### Adjustment of pressure toward a set lattice parameter c for Sc2TiInO6 (R3)

The aim was to find the pressure at which the lattice parameter c of Sc2TiInO6 (R3) reached 14.362 Å, within 0.010 Å. Calculations with PET-OMat-S in UPET 0.3.1 were used. Runs were possible only at 0, 2, 4 and 6 GPa.

At 4 GPa, the first run gave 14.187 Å. It is known that pressure usually shortens the lattice parameters. Because the current value was too low, 2 GPa was chosen next. It gave 14.268 Å. A linear estimate from the last two runs put the target near -0.3 GPa. The run at 0 GPa, the closest setting available, gave 14.355 Å. With 14.355 Å at 0 GPa, the target of 14.362 Å was reached after three runs.